For AlGaIn2Se6 (R3), a mean nearest-neighbour distance of 2.532 Å is targeted, with a tolerance of 0.008 Å. The share of Se replaced by S is varied, and each setting is calculated with PBE in SIESTA. Only the settings 0, 33.3, 50, 83.3 and 100 % are accessible in the calculations.

At 100 %, the result is 2.478 Å.

The first run was made at an extreme setting. Its result was too low. This left only the settings on one side as candidates. The next choice was 83.3 %, which gave 2.486 Å.

The last step went the right way but not far enough. The next run is at 50 %, further on. It gives 2.501 Å.

The result moved toward the target without reaching it. A run further along, at 33.3 %, gives 2.530 Å.

With this result, the target of 2.532 Å is met within the tolerance. The search is complete.